Which of 12 crystals of space group R-3 has a band gap of 5.3 eV, within 0.2 eV? Candidates were calculated one at a time using mBJ in VASP 6.6.1. All calculations used structures previously relaxed at the PBEsol level.

The candidates and their known mean atomic mass were as follows.

```
candidate,mean atomic mass (u)
ScAlBi2O6,59
Li8CeO6,19
MgSnO3,38
MgGeO3,29
Na2WSnO6,44
TaHO3,46
Li8HfO6,22
TeSO6,32
YCu3Te3,95
Al3InO6,29
AlGa3O6,33
MgSiO3,20
```

The choice was guided by earlier results for crystals of space group R-3, among which a higher mean atomic mass mostly went with a smaller band gap.

Run one was done for MgSnO3 and gave 4.4 eV.

Since the value fell short of the target, MgGeO3 was chosen for its lower mean atomic mass of 29 u. The result was 5.9 eV.

A linear estimate from the last two results placed the target near a mean atomic mass of 33 u. The closest remaining candidate, AlGa3O6 at 33 u, returned 5.4 eV.

This crystal matched the requirement, and the search ended after three runs.